Search over share of Hf replaced by Nb for a target Poisson's ratio in HfC (rock salt)

We asked at which share of Hf replaced by Nb the Poisson's ratio of HfC (rock salt) reaches 0.2055, to within 0.0009, and answered this with PBEsol calculations in Quantum ESPRESSO 7.5. Only the settings 0, 25, 50 and 75 % are accessible in these calculations.

The first run, at 75 %, gives 0.2164. Because the first run was made at an extreme setting and its value came out too high, the search can move in one direction only. With 50 %, the result is 0.2054. The result falls within the tolerance, which completes the search after two runs.